Determination of the strain along [100] under uniaxial stress that gives Ga2AsP (Cmm2) a specified band gap

To establish the strain along [100] under uniaxial stress that gives Ga2AsP (Cmm2) a band gap of 1.910 eV, within 0.020 eV, a series of GLLB-SC calculations is run in GPAW. Prior to these calculations, the structures had been relaxed with PBEsol. Calculations are available only at -3, -2, -1 and 0 %.

A first calculation at 0 % yields 1.949 eV. A value that is too high at the very edge of the range leaves only one direction open. Accordingly, −2 % is tried next, with a result of 1.793 eV.

The target is now bracketed by the runs at −2 % and 0 %. A run at −1 %, between these two settings, gives 1.904 eV. This is within the tolerance of the target, and the search ends here.